### Target maximum atomic spin moment within a group of films that contain oxygen

Among 13 films that contain oxygen, which one has a maximum atomic spin moment of 1.0 μB, within 0.1 μB? PBE calculations in GPAW are run for one candidate at a time.

From earlier calculations, the candidates have the following values of mean nearest-neighbour distance.

<table>
<tr><th>candidate</th><th>crystal structure</th><th>film</th><th>mean nearest-neighbour distance (Å)</th></tr>
<tr><td>TaVO4(010)</td><td>Cmmm</td><td>10.1 Å</td><td>1.97</td></tr>
<tr><td>VO2(100)</td><td>rutile</td><td>6.9 Å</td><td>1.85</td></tr>
<tr><td>TiVO4(100)</td><td>Cmmm</td><td>13.0 Å</td><td>1.85</td></tr>
<tr><td>TiRuO4(100)</td><td>Cmmm</td><td>6.5 Å</td><td>1.89</td></tr>
<tr><td>MnFeO2(001)</td><td>I4_1/amd</td><td>4.5 Å</td><td>2.15</td></tr>
<tr><td>NbVO4(100)</td><td>Imm2</td><td>4.0 Å</td><td>1.84</td></tr>
<tr><td>VGeO4(010)</td><td>Cmmm</td><td>6.4 Å</td><td>1.83</td></tr>
<tr><td>SrMgFeO4(001)</td><td>–</td><td>12 Å, Mg at the surface</td><td>2.02</td></tr>
<tr><td>V2SO3(100)</td><td>–</td><td>9 Å, S at the surface</td><td>1.92</td></tr>
<tr><td>SrCaMnO4(001)</td><td>–</td><td>12 Å, Ca at the surface</td><td>2.08</td></tr>
<tr><td>CrAuO2(11-20)</td><td>R-3m</td><td>7.6 Å</td><td>1.99</td></tr>
<tr><td>TiNbO4(100)</td><td>I-4m2</td><td>7.9 Å</td><td>1.89</td></tr>
<tr><td>TiTaO4(100)</td><td>I-4m2</td><td>3.9 Å</td><td>1.91</td></tr>
</table>

The choice follows a trend seen in earlier results for films that contain oxygen. There, a larger mean nearest-neighbour distance mostly means a larger maximum atomic spin moment.

1. The search starts with TiRuO4(100). The result is 1.3 μB.
2. This is too high. The next candidate is TiVO4(100), whose mean nearest-neighbour distance is smaller, at 1.85 Å. It gives 1.0 μB.

This is the crystal searched for. The search ends.